Which of 10 crystals of space group I4/mmm reaches a lattice parameter c of 9.3762 Å, within 0.2000 Å? Each candidate is calculated in turn with PBE+U in SIESTA.

Each candidate's mean atomic mass, known beforehand, is given below.

\begin{tabular}{lr}
\hline
candidate & mean atomic mass (u) \\
\hline
K2NiF4 & 30.4 \\
Rb3CrF6 & 42.2 \\
Rb3YF6 & 45.9 \\
K2MgF4 & 25.5 \\
Rb3RuF6 & 47.1 \\
K2NiO2 & 33.8 \\
K2CoF4 & 30.4 \\
Rb3MnF6 & 42.5 \\
K2MnF4 & 29.9 \\
NbCrF6 & 32.4 \\
\hline
\end{tabular}

The choice is guided by earlier results for crystals of space group I4/mmm, in which the lattice parameter c is mostly smaller where the mean atomic mass is higher.

1. First, K2MgF4 is calculated, giving 13.2708 Å.
2. Since the result lies above the target, the next candidate should have a higher mean atomic mass. The choice is Rb3CrF6 (42.2 u), giving 9.4692 Å.

With this value inside the tolerance, the search is complete after two runs.